# The strain along [0001] under uniaxial stress that gives Al4In3As4P3 (R3m) a chosen uniaxial stress

The task is to find a strain along [0001] under uniaxial stress for Al4In3As4P3 (R3m). At that strain along [0001] under uniaxial stress, the uniaxial stress should be -0.9 GPa, within 0.2 GPa. Calculations with PET-OMat-S in UPET answer this. The settings at which a calculation may be performed are restricted to -1.6, -0.8, +0.8 and +1.6 %.

The first run is at -1.6 %. It gives -1.8 GPa. So far the result was too low. It is known that more stretching needs more tensile stress. That pointed to -0.8 % as the next setting. The run gave -0.9 GPa. The value is close enough to the target. No further runs are needed.